Search over biaxial strain in the (0001) plane for a target maximum zone-centre phonon frequency without LO shift in SiC (P6_3mc)

The biaxial strain in the (0001) plane is sought at which SiC (P6_3mc) has a maximum zone-centre phonon frequency without LO shift of 949.8 cm⁻¹ (tolerance 3.0 cm⁻¹). Runs are done with PET-OMAD-S+D3(BJ) in UPET. The search is confined to -2.4, -1.2, 0, +1.2 and +2.4 %, since runs are possible at these settings only.

The initial calculation is made at 0 % and returns 916.4 cm⁻¹. The result lies below the target. A second run at −1.2 % is made to find the direction and yields 931.5 cm⁻¹. Fitting a straight line to the last two results puts the target near −2.7 %. A run at −2.4 %, the nearest available setting, yields 948.6 cm⁻¹. This agrees with the target within tolerance, which ends the search.

All runs from this section are given below in order of execution.

| strain (%) | max. phonon at Γ, no LO shift (cm⁻¹) |
|---|---|
| 0 | 916.4 |
| −1.2 | 931.5 |
| −2.4 | 948.6 |